## Tuning the volume per atom of Zn4TeSe3 (Cm) through the share of Zn replaced by Mg

We want to know the share of Zn replaced by Mg for which the volume per atom of Zn4TeSe3 (Cm) comes to 23.097 Å³ within 0.200 Å³. Calculations with LDA, carried out in VASP, will tell us. For this task, the runs have been set up at 0, 37.5, 62.5, 75 and 100 % and at no other settings.

The first calculation, at 100 %, yields 27.058 Å³. Since the first run already sat at an end of the range and came out too high, the search can only move the other way. 75 % gives 26.017 Å³.

Fitting a straight line through the last two runs, we expect the target at about 5 %, so the next run is at 0 %, the nearest possible setting. It gives 23.012 Å³. That is close enough to the target of 23.097 Å³, and the search stops after three runs.